For YSc4N5 (R-3m), the strain along [1-100] under uniaxial stress giving a uniaxial stress of −7.25 GPa within 0.70 GPa is searched for, using MACE-MPA-0 as implemented in MACE. The settings considered here are restricted to -2, -1, +1 and +2 %.

The search is begun at +2 %, where 6.86 GPa is found. It is known that more stretching needs more tensile stress. With the current value too high, the calculation was therefore repeated at +1 %, which yielded 3.46 GPa. From a straight line through the two most recent results, the target is expected at about −2.1 %. The run is made at −2 %, the nearest available setting, and gives −7.27 GPa. With this value, the target of −7.25 GPa is met within the tolerance, so the search was ended after three runs.

For reference, the runs discussed above are collected in the table below in the sequence in which they were carried out.

| strain (%) | uniaxial stress (GPa) |
|---|---|
| 2 | 6.86 |
| 1 | 3.46 |
| −2 | −7.27 |